An electron affinity target and a screen of sheets that contain tungsten

Which of these 16 sheets that contain tungsten has an electron affinity of 4.02 eV, give or take 0.09 eV? One candidate at a time, PBE+D3(BJ) calculations in VASP answer that.

Here is the band gap for each candidate, taken from earlier calculations:

\begin{tabular}{lrr}
\hline
candidate & form & band gap (eV) \\
\hline
WS3 & single layer & 1.145 \\
NbWS4 & single layer & 0.000 \\
ZnWO4 & 2 layers & 3.400 \\
W4MoS10 & single layer & 1.853 \\
V2WMoO10 & single layer & 0.218 \\
Re2WMo2S10 & single layer & 0.303 \\
WMoS4 & single layer & 1.792 \\
NbReWS6 & single layer & 1.401 \\
Au2WS4 & 3 layers & 0.807 \\
TiWMoS6 & single layer & 0.336 \\
WMo2Se6 & single layer & 1.562 \\
W3MoS8 & single layer & 1.831 \\
W2Se3S & single layer & 1.666 \\
W5Se4S6 & single layer & 1.816 \\
WS2 & 4 layers & 1.040 \\
Cu2WS4 & 2 layers & 1.532 \\
\hline
\end{tabular}

Going by earlier results for sheets that contain tungsten, those with a larger band gap mostly have a smaller electron affinity. This guides which one to try.

A first run on W3MoS8 yields 3.88 eV. With the last result too low, W2Se3S follows (band gap 1.666 eV, which is smaller), and it gives 3.51 eV. Here W2Se3S breaks the rule of thumb, moving away from the target, so more than band gap matters. Since the result is below the target, I picked WS2, with a smaller band gap of 1.040 eV, and got 4.02 eV. Close enough: this is the crystal that was wanted.